A scan over the share of Ga replaced by Al to reach a wanted density for Ga2In3P5 (I-4m2)

The question here is at which share of Ga replaced by Al the density of Ga2In3P5 (I-4m2) reaches 4.374 g/cm³, within 0.030 g/cm³. We answer it with r2SCAN calculations in VASP. Runs can be done at 0, 25, 50, 75 and 100 %, but not at any setting in between or beyond.

We start at 50 % and get 4.218 g/cm³. The value is below the target, but one run alone cannot tell us which way to move. A second run at 100 % gives 3.909 g/cm³. From a straight line through the two latest results, the target should be reached at about 25 %. Running at 25 %, the nearest option, gives 4.357 g/cm³. This lies within the tolerance, and we stop here after three runs.